## SiGeN2O (P2_1): thickness of a film with (100) faces required for a target band gap

The thickness of a film with (100) faces is sought at which SiGeN2O (P2_1) has a band gap of 3.167 eV, within 0.020 eV, using calculations with LDA in the unnamed plane-wave code. Calculations are available only at 4.8, 9.5, 14.3 and 19.1 Å.

The first run, at 14.3 Å, gives 3.127 eV.

With the value too low and only one run so far, a second run at 19.1 Å is needed. It yields 3.170 eV. This is close enough to the target, and two runs suffice.